We sought the biaxial strain in the (0001) plane at which the band gap of La2TiPbO6 (R-3) reaches 2.12 eV, within 0.01 eV, using PBE calculations in Quantum ESPRESSO. Runs can be carried out only at 0, +1.2, +2.4 and +3.6 %, with no intermediate settings.

The search starts at 0 % with a result of 2.22 eV. With the first run placed at one end of the range of settings and its result too high, all remaining candidates lie on a single side. Among them, +1.2 % comes next, and it gives 2.20 eV. This moves toward the target without reaching it, and the next run, further on at +2.4 %, yields 2.17 eV. The linear estimate based on the last two runs is about +4.4 %, and the closest setting that can be used, +3.6 %, gives 2.12 eV. With this result inside the tolerance, the search stops, having taken four runs in total.